The search covers 11 crystals that contain zinc, looking for one with an elastic constant C11 of 311 GPa, within 6 GPa. Each candidate is calculated separately with MACE-MPA-0+D3(BJ) in MACE 0.3.16.

Earlier calculations give the volume per atom of each candidate, as listed below.

| candidate | volume per atom (Å³) |
|---|---|
| Mg4Zn3O7 (R-3m) | 9.62 |
| ZnTe (wurtzite) | 28.70 |
| Zn2Be3Cd2S7 (R3m) | 18.44 |
| Sc2ZnSnO6 (P-6m2) | 12.27 |
| Zn4TeSe3 (R3m) | 24.17 |
| MgZn5O6 (R3) | 12.09 |
| ZnSnO3 (R3m) | 12.08 |
| Mg3Zn2CdTe6 (P3m1) | 31.96 |
| Zn3Hg3SeS5 (P3m1) | 23.06 |
| MgZnSe2 (P3m1) | 24.46 |
| CaZn2O3 (P3m1) | 13.90 |

The search is guided by earlier results for crystals that contain zinc, in which a larger volume per atom usually came with a lower elastic constant C11.

The search starts with MgZnSe2, whose elastic constant C11 turns out to be 83 GPa. The result lies below the target. We move to a crystal with a smaller volume per atom, ZnSnO3 (12.08 Å³), and get 224 GPa. Since the result is too low, the search turns to Mg4Zn3O7, whose volume per atom is smaller at 9.62 Å³. Its result is 307 GPa. This is the crystal the search was looking for, found after three runs.